Search over biaxial strain in the (001) plane for NiSi (Pnma). Target volume per atom: 12.29 Å³ within 0.02 Å³. Each run is a PET-OMat-S calculation in UPET 0.3.1. Calculations can be done for -1.6, -0.8, 0, +0.8 and +1.6 % and for no other settings.

The search starts at 0 %, which gives 12.12 Å³.
Current value: too low. Since stretching a crystal usually gives it more volume, the search moves toward +0.8 %. The run at +0.8 % gives 12.20 Å³.
A straight line through the last two runs reaches the target at about +1.70 %. The nearest available setting is +1.6 %. It gives 12.28 Å³.
This lies within the tolerance. The search ends.